# Selecting from crystals that contain tantalum by Debye temperature

The target is a Debye temperature of 616.4 K within 10.0 K. Candidates are 12 crystals that contain tantalum, calculated successively with PBE in VASP. Each candidate's mean nearest-neighbour distance, taken from earlier calculations, is listed in the table.

```
candidate	structure	mean nearest-neighbour distance (Å)
Hf2TaC3	I4/mmm	2.2633
TaBi2SbO8	Immm	2.0524
Ta2Ir	I4/mcm	2.6973
TaMo3C4	Pm-3m	2.1989
TaFeSb	half-Heusler	2.5778
ZrTaGe2	Pmmm	2.7142
Ba2TaGaO6	P4/mmm	2.1593
TaW2	I4/mmm	2.7702
Li2TaNbO6	R-3	1.9982
TaW2CN2	Amm2	2.2068
TaCr	Cmmm	2.6163
Ba2Ta2O7	Fd-3m	2.1285
```

Guided by earlier results, in which crystals that contain tantalum with a larger mean nearest-neighbour distance mostly show a lower Debye temperature, the search proceeds accordingly. The first candidate, Ba2Ta2O7, gives 458.6 K. The result falls short of the target. Next is Li2TaNbO6, with a smaller mean nearest-neighbour distance of 1.9982 Å, which yields 609.5 K. With this result, the crystal matching 616.4 K is found.